### Locating a chosen minimum direct gap among crystals that contain sulfur

We ask which of 13 crystals that contain sulfur has a minimum direct gap of 1.1 eV, within 0.1 eV. We compute the minimum direct gap for one candidate at a time with r2SCAN in VASP 6.6.1. The crystal structures were relaxed beforehand with PBE.

We list the candidates together with their known mean atomic masses.

```
candidate          mean atomic mass (u)
Ag6TeSBr2 (C2)                       97
Zr2HfTiS8 (P-4m2)                    55
Cd5Se3S2 (I-4m2)                     86
BiSbS3 (C2)                          85
CsLiH4SO5 (Cm)                       21
PbSnS2 (R-3m)                        98
ZnCd2S3 (I-4m2)                      64
MgCdS2 (P3m1)                        50
Cd5Te2S3 (I-4m2)                     91
BaAg2S2 (P-3m1)                      83
Sn2SeS3 (Ima2)                       69
MnCdS2 (I-42d)                       58
Pb2SeS (Pmm2)                       131
```

In earlier results for crystals that contain sulfur, a higher mean atomic mass usually accompanies a smaller minimum direct gap. Candidates are chosen with this in mind. The search begins with MnCdS2. Its minimum direct gap is 2.1 eV. Since the value is above the target, we try BiSbS3, with a higher mean atomic mass of 85 u. This gives 1.8 eV. The value lies above the target, so we move to a higher mean atomic mass. PbSnS2 has 98 u and gives 0.2 eV. By a linear estimate, the target corresponds to a mean atomic mass of about 91 u. Cd5Te2S3, at 91 u, is the nearest remaining choice. It yields 0.9 eV. A straight line through the last two results puts the target at a mean atomic mass of about 89 u. Among the remaining candidates, Cd5Se3S2 comes nearest, at 86 u. It gives 1.1 eV. Cd5Se3S2 yields 1.1 eV, which meets the target. The search required five runs.